## Searching crystals that contain sulfur for a chosen density

This search goes through 13 crystals that contain sulfur to find one with a density of 4.29 g/cm³, within 0.10 g/cm³. Candidates are calculated one by one with MACE-MPA-0, using MACE 0.3.16. We already know the mean atomic mass of each candidate. These values are listed here.

```
candidate    structure  mean atomic mass (u)
CsGaS2            C2/c                    67
Pb5Se2S3          R-3m                   129
TiMoS3          P2_1/m                    48
Ca2Zn2S3O         Pmm2                    40
BaPbSO             R3m                    98
PdS             P4_2/m                    69
NaLiNb2S6          R32                    41
InS           wurtzite                    73
Ag6SbPS6            R3                    71
Sr2ZrHfS4O2       C2/m                    61
MgZn4CdS6           C2                    49
Lu2Se2S          P-6m2                   108
Zn2CdS3         Cmc2_1                    57
```

Among crystals that contain sulfur, a higher mean atomic mass mostly goes with a higher density, as earlier results show. We use this to choose among the candidates. First, CsGaS2 is calculated. The result is a density of 3.34 g/cm³. The result is below the target. The next choice is a crystal with a higher mean atomic mass: BaPbSO, at 98 u. It gives 6.52 g/cm³. Linear estimate from the last two results: mean atomic mass about 76 u. The nearest remaining candidate, InS at 73 u, gives 4.35 g/cm³. This result is within the tolerance, so this is the crystal being sought.